# Selecting crystals of two elements by effective hole mass

The search looks among 9 crystals of two elements for one with an effective hole mass of 0.36 mₑ ± 0.02 mₑ. Candidates are calculated one by one with PBEsol+D3 in SIESTA 5.4.2. Earlier calculations already provide the minimum direct gap for each candidate. These values are:

```
candidate             minimum direct gap (eV)
NaBr (rock salt)                         4.31
SiC (zinc blende)                        4.45
MgS (P6_3mc)                             3.46
NaCl (rock salt)                         5.16
NaI (rock salt)                          3.95
Li2Te (antifluorite)                     3.29
CaSe (rock salt)                         3.04
AlN (wurtzite)                           4.32
CdS (zinc blende)                        1.26
```

Earlier results for crystals of two elements show that those with a larger minimum direct gap mostly have a larger effective hole mass. This guides the choice of candidates. First, CdS is calculated. Its effective hole mass is 0.30 mₑ. Since the value is below the target, the next candidate has a larger minimum direct gap: CaSe at 3.04 eV, giving 0.37 mₑ. This crystal meets the target of 0.36 mₑ, and the search stops here.